I looked for a crystal among 12 crystals of three elements with a density of states near the Fermi level of 0.554 states/eV per atom, give or take 0.020 states/eV per atom. Each candidate was calculated in turn with WC in Quantum ESPRESSO. All structures come from an earlier relaxation with rev-vdW-DF2. The table below lists the mean atomic mass of each candidate, which was already known.

```
candidate,structure,mean atomic mass (u)
Si4GeC5,R3m,25
ZrWTe4,P2/m,131
HfVTe4,P2/m,123
ZrWSe4,P2/m,98
ReMoTe4,R3m,132
ReMoTe4,P-6m2,132
ReMoS4,P-6m2,68
PdMoTe4,P-3m1,119
GePb4C5,R3m,96
Si2Pb3C3,P3m1,89
GeSb2Te4,R-3m,118
HfWTe4,P2/m,145
```

Among crystals of three elements, a higher mean atomic mass has mostly gone with a higher density of states near the Fermi level in earlier results, so I let that guide which candidate to try.

For GePb4C5, the first one I calculated, the density of states near the Fermi level is 0.287 states/eV per atom. Below the target, so I went to a higher mean atomic mass. ReMoTe4 (R3m) (132 u) gives 0.745 states/eV per atom. A straight line through the last two results puts the target at a mean atomic mass of about 117 u. The nearest candidate left is GeSb2Te4 (118 u), and it gives 0.302 states/eV per atom. By a straight line through the two latest results, the target lies near a mean atomic mass of 126 u. So next is HfVTe4, at 123 u: 0.545 states/eV per atom. That is close enough to 0.554 states/eV per atom, so the search ends with this crystal.